Using Quantum ESPRESSO 7.5 with PBE, we search for the pressure that brings the minimum direct gap of NaH (rock salt) to 4.625 eV within 0.030 eV. The accessible settings are restricted to 0, 3, 6 and 12 GPa.

The run at 3 GPa returns 4.846 eV.
A second point is needed, as the value is too high and its trend unknown. At 6 GPa, it is 5.014 eV.
Linear estimation puts the target at about -0.9 GPa. The nearest setting available is 0 GPa, giving 4.616 eV.
This is within tolerance of the target, and no further runs are needed.